The aim was to find the biaxial strain in the (11-20) plane at which the mean nearest-neighbour distance of NbN (NiAs type) reached 2.189 Å, within 0.001 Å. Calculations with mBEEF in VASP 6.6.1 were used. Runs were possible only at -0.5, 0, +0.5 and +1 %.

The search started at 0 %, which gave 2.198 Å. It is known that stretching a crystal usually moves its atoms apart. Because the current value was too high, -0.5 % was chosen next. It gave 2.189 Å. This was within the tolerance, and the search for 2.189 Å ended after two runs.